Using Quantum ESPRESSO with PBEsol, we search for the biaxial strain in the (11-20) plane at which the band gap of Al4GaInN6 (P3m1) equals 1.49 eV, allowing 0.02 eV. Runs can be performed at 0, +0.8, +1.6 and +2.4 %, but not at any intermediate setting.

We start at +0.8 %, which gives 1.36 eV. The value is below the target. A second run at +2.4 % is needed to find the direction, and gives 1.14 eV. Fitting a straight line to the last two runs gives about −0.15 %. Running at 0 %, the nearest setting, yields 1.48 eV. The run at 0 % gives 1.48 eV and meets the target, so the search ends after three runs.

For reference, all of these runs are collected below in the order they were carried out.

```
strain (%)  band gap (eV)
0.8                  1.36
2.4                  1.14
0                    1.48
```